In this exercise, the biaxial strain in the (001) plane is varied until the maximum atomic spin moment of NaFeAs (P4/nmm) equals 1.99 μB within 0.01 μB. The values are calculated with PBE using SIESTA 5.4.2. The admissible settings for a run are -3, -2, -1 and 0 %. No other values can be treated.

We begin at 0 %, which yields 2.14 μB. The first run was made at the extreme setting, and the value obtained is too high. Only settings on one side remain, so −1 % is taken next. It gives 2.09 μB. From a linear estimate based on the last two runs, the target should be reached at about −3.0 %. The run at −3 %, the nearest possible setting, gives 1.99 μB. This lies within the tolerance of the target, and the search ends here after three runs.

The table that follows records each of the preceding runs, listed in the order in which they were carried out.

```
strain (%)  max. spin moment of an atom (μB)
0                                       2.14
−1                                      2.09
−3                                      1.99
```